Target: a density of 1.32 g/cm³, within 0.09 g/cm³. The candidates are 14 crystals that contain carbon. Their density is calculated one by one with HSE06+D3(BJ) in the unnamed code. The mean atomic mass needs no calculation here. The known values are listed below.

```
candidate,structure,mean atomic mass (u)
CuH12C4Br2N20,P4nc,14.45
C4S3Br4,P-1,42.17
MgH6C2,P2_1/c,6.04
H5C7,P2_1,7.43
H3SeC4,P2_1/c,16.25
TeH2C6S2I2,P-1,39.97
Te2H3C4NO,P-1,30.57
SeC2S2N2,Pnma,27.88
ZnH10C10Br4N2,P2_1/c,20.12
TeH4CN2,P2_1/c,21.46
PTeH2C8F3,P-1,20.91
H10C15O2,P-1,8.23
As2H2C9S2Cl2,P-1,23.23
H3C4O,P2_1/c,8.38
```

Earlier results cover crystals that contain carbon. In them, a higher density usually accompanies a higher mean atomic mass. That trend guides which candidate comes next.

As2H2C9S2Cl2 is calculated first. Its density is 2.47 g/cm³.

That is too high. The next candidate has a lower mean atomic mass. It is MgH6C2, with a mean atomic mass of 6.04 u. It gives 1.22 g/cm³.

Drawn straight through the last two results, the line meets the target near 7.42 u in mean atomic mass. H5C7 comes nearest of the rest, at 7.43 u. The value is 1.29 g/cm³.

That is the crystal looked for. No further candidates are needed.